Which pressure puts the lattice parameter c of Mg4As2O9 (P-3) at 13.4725 Å, within 0.0100 Å? Calculations with SevenNet-0 in SevenNet settle it. Runs are only available at 0, 2, 4, 6 and 8 GPa.

A first run at 0 GPa gives 13.6192 Å. The value is too high, and since pressure usually shortens the lattice parameters, the next run uses 4 GPa. It gives 13.4727 Å. That meets the target of 13.4725 Å within the tolerance, so no further runs are needed.